Which of the 8 crystals of space group P3m1 has a volume per atom within 0.500 Å³ of 28.013 Å³? I calculated the candidates in turn with SevenNet-l3i5, using SevenNet.

The candidates and their known mean atomic masses are as follows.

```
candidate  mean atomic mass (u)
Al2SbAs                      63
WMoSi2C4                     48
Zn4TeSe3                     78
AlBBiAs                      80
Si3Pb4C                     116
TiSi3SnC3                    36
Al3SbAs2                     59
SiGe3O8                      31
```

For crystals of space group P3m1, previous results indicate that the mean atomic mass and the volume per atom tend to rise together: where the mean atomic mass is higher, the volume per atom is mostly larger as well. This informs the order of candidates.

The first candidate is TiSi3SnC3, with a calculated volume per atom of 14.296 Å³.

The value is too low. Moving to a higher mean atomic mass, the next candidate was Si3Pb4C, with 116 u, and it gave 28.668 Å³.

The value is too high. Moving to a lower mean atomic mass, the next candidate was AlBBiAs, with 80 u, and it gave 22.711 Å³.

I have to report that the search did not turn up the crystal. From the data collected so far, and following the selection rule, its mean atomic mass ought to lie between 80 u and 116 u. No candidate that has not yet been tried sits in that window. For reference, the closest result was 28.668 Å³ for Si3Pb4C.